Target maximum zone-centre phonon frequency without LO shift of Sc2AlInN4 (Cm) and the pressure that yields it

Calculations with PBE in the unnamed code determine at which pressure the maximum zone-centre phonon frequency without LO shift of Sc2AlInN4 (Cm) comes to 641.04 cm⁻¹ within 2.00 cm⁻¹. The available settings are limited to 0, 2.5, 5 and 10 GPa.

The first run, at 0 GPa, gives 630.27 cm⁻¹.

Because the first run already sits at the end of the available range and its result is too low, the search continues on the one remaining side with 5 GPa, which yields 649.30 cm⁻¹.

From a straight line through the two most recent runs, the target lies at roughly 2.8 GPa. At 2.5 GPa, the closest available setting, we find 639.98 cm⁻¹.

This lies within the tolerance of the target, and the search ends here.